Searching crystals that contain aluminium for a chosen formation energy

Here the question is which of 8 crystals that contain aluminium reaches a formation energy of −2.06 eV/atom, within 0.07 eV/atom. The candidates are calculated with PBEsol in VASP, one at a time. For each candidate, the volume per atom is known from earlier calculations:

```
candidate        structure  volume per atom (Å³)
Hf4AlN3           P6_3/mmc                  13.3
Al4N3F3                 C2                   9.7
AlCoPt        half-Heusler                  15.8
AlNiRhRu             F-43m                  12.6
AlGaHgS4                P2                  22.2
Al4In2Sb3As3            Cm                  27.5
RbKAlAgF6            F-43m                  14.9
Al4PN3                P3m1                  12.5
```

Since earlier results for crystals that contain aluminium show that a larger volume per atom mostly goes with a higher formation energy, we can use the volume per atom to guide the choice. We begin with AlCoPt. Its formation energy comes out as −0.21 eV/atom. Too high. Al4N3F3, with a smaller volume per atom of 9.7 Å³, comes next. It yields −2.02 eV/atom. That is close enough to −2.06 eV/atom, and the search ends with this crystal.